For Ti (hcp), the shear strain between [11-20] and [1-100] is to be found at which the mean nearest-neighbour distance equals 2.933 Å within 0.003 Å. Runs are made with GFN1-xTB in tblite 0.8.0. No settings other than 0, +1.5, +3 and +4.5 % are available for runs.

The first run, at 0 %, gives 2.954 Å.
At the outermost setting used in the first run, the value came out too high, which leaves only the settings on one side. Of these, +1.5 % is taken next and gives 2.934 Å.
Agreement with the target within the tolerance is reached, and the search is closed, two runs having been made.